## Screening crystals of space group P2_1/c for a target band gap

Target: a band gap of 1.855 eV, within 0.200 eV, among 9 crystals of space group P2_1/c. Each candidate is calculated in turn using r2SCAN in VASP. The candidates are listed below with their mean atomic mass, which is already known.

| candidate | mean atomic mass (u) |
|---|---|
| RhBi2 | 173.62 |
| CdP2 | 58.12 |
| Ca4GeN4 | 32.11 |
| ZnP2 | 42.44 |
| CaCdC2O6 | 27.25 |
| MgAs4 | 64.80 |
| HgP2 | 87.51 |
| CoSb2 | 100.82 |
| MgSc2GeO6 | 28.28 |

The choice is guided by earlier results for crystals of space group P2_1/c: where the mean atomic mass is higher, the band gap is mostly smaller. The search starts with CdP2, which gives 0.732 eV. The last result is too low, so a crystal with a lower mean atomic mass comes next: Ca4GeN4, at 32.11 u. It gives 1.829 eV. The search ends with this crystal, which meets the target after two runs.